Searching crystals that contain sulfur for a target volume per atom

The task is to find which of 13 crystals that contain sulfur has a volume per atom of 24.6 Å³, within 0.4 Å³. The volume per atom is computed with PBE in VASP 6.6.1, one candidate at a time.

Each candidate's mean atomic mass is known beforehand and appears in the table below.

\begin{tabular}{lr}
\hline
candidate & mean atomic mass (u) \\
\hline
Ge8Sn4Te8SeS3 (P3m1) & 93.8 \\
ZnPb3Se3S (R3m) & 119.5 \\
Ag2SnAs2S6 (P-3) & 61.5 \\
Ca2ZnCdS4 (P4/mmm) & 48.3 \\
ScGeSbS4 (Cmme) & 52.5 \\
Na2P2Te3S3 (Cm) & 58.7 \\
AlGa2InS6 (R3) & 47.4 \\
Cd3HgSe2S2 (P3m1) & 95.0 \\
BaHfS3 (I4/mcm) & 82.4 \\
TaFeS4 (Cmmm) & 60.8 \\
In2TeS (Ima2) & 97.3 \\
In5CuSe4S4 (Cmm2) & 77.3 \\
BaLiB3S6 (Cc) & 33.6 \\
\hline
\end{tabular}

Among crystals that contain sulfur, a higher mean atomic mass has mostly gone with a larger volume per atom in earlier results, and this guides which candidate to try next.

Run 1: Cd3HgSe2S2, giving 28.2 Å³. Too high. We move to a crystal with a lower mean atomic mass, namely In5CuSe4S4 (77.3 u), which gives 27.5 Å³. That is above the target, so the next candidate should have a lower mean atomic mass: Ag2SnAs2S6, whose mean atomic mass is 61.5 u. It gives 24.5 Å³. This is close enough to the target, and the search among the candidates ends here after three runs.